Tuning the mean nearest-neighbour distance of TiRu2Si (Heusler) by thickness of a film with (110) faces

The question here is which thickness of a film with (110) faces gives TiRu2Si (Heusler) a mean nearest-neighbour distance of 2.545 Å, within 0.001 Å. We calculate the mean nearest-neighbour distance with r2SCAN, using the unnamed plane-wave code. Our runs are limited to the settings 6.3, 10.5, 14.7 and 18.9 Å.

The search starts at 18.9 Å, where the result is 2.551 Å.
I start at one end of the range, and the result is too high. This leaves settings on one side only. With 10.5 Å, the value becomes 2.536 Å.
With the target enclosed by the runs at 10.5 Å and 18.9 Å, we move to 14.7 Å between them and find 2.545 Å.
This meets the target of 2.545 Å within the tolerance, and the search finishes after three runs.